Aim: the share of Ta replaced by Nb that brings the lattice parameter b of Ta2O5 (Pbam) to 12.0559 Å, within 0.0050 Å. Method: PBE in Quantum ESPRESSO 7.5. The protocol allows runs at 0, 25, 50, 75 and 100 % and at no other settings.

At 25 %, the first calculation yields 12.0654 Å.

The value is too high, but I do not yet know the direction. At 75 %, I obtain 12.1066 Å.

The last step went the wrong way, so I go to 0 %, on the other side. It gives 12.0427 Å.

The search ends without a match. Neighbouring settings 0 % and 25 % bracket the target of 12.0559 Å, yet both results stay outside the tolerance. I record 25 % as the closest, with 12.0654 Å, and note that linear interpolation puts the target at about 15 %.

Below, the runs described in this protocol are given in the order in which I made them.

```
share replaced (%)	b (Å)
25	12.0654
75	12.1066
0	12.0427
```